### Locating the pressure at which Ca5Ga2As6 (Pbam) reached the desired lattice parameter b

The search concerned Ca5Ga2As6 (Pbam): at which pressure would its lattice parameter b be 13.01 Å, within 0.01 Å? It was carried out with PBEsol in GPAW. No settings other than 0, 0.5, 1 and 2 GPa could be used for the runs.

At 0 GPa, the first calculation yielded 13.05 Å.

The current result was too high. As pressure usually shortens the lattice parameters, the setting was moved to 0.5 GPa, where the value came out at 13.01 Å.

The run at 0.5 GPa, with 13.01 Å, met the target. In all, two runs had been made.